### Search among crystals that contain gallium for a specified maximum zone-centre phonon frequency without LO shift

The task is to find, among 13 crystals that contain gallium, one whose maximum zone-centre phonon frequency without LO shift equals 199.27 cm⁻¹ within 20.00 cm⁻¹. Each candidate is calculated in turn with MACE 0.3.16 at the MACE-MPA-0 level.

In the following table, the bulk modulus known from earlier calculations is shown for each candidate.

```
candidate           bulk modulus (GPa)
Sc2AlGaN4 (P3m1)                 153.5
Lu3GaO6 (R3)                     157.8
SmGa2FeNi (I-4m2)                 73.6
Sr3GaO (Pm-3m)                    36.7
Al5Ga5P2C6 (P3m1)                128.5
LaYGa2O6 (Fm-3m)                 189.3
AlGaS3 (R-3c)                     72.3
ScAlGa2N4 (Cmmm)                 198.1
Sc2AlGaO6 (P-6m2)                176.3
Ga3In5Ni4 (P-43m)                 76.7
Sr2NbGaO6 (P4/mmm)               146.9
AlGa4BP6 (Cm)                     81.7
ScGaIn4N6 (C2/m)                 167.1
```

The choice is guided by earlier results for crystals that contain gallium, in which the maximum zone-centre phonon frequency without LO shift is mostly higher where the bulk modulus is higher.

A first calculation is made for ScGaIn4N6, giving 549.78 cm⁻¹. The value exceeds the target. Next, Ga3In5Ni4 is chosen for its lower bulk modulus (76.7 GPa), and 211.31 cm⁻¹ is obtained. This is the crystal that was sought, and the search ends after two runs.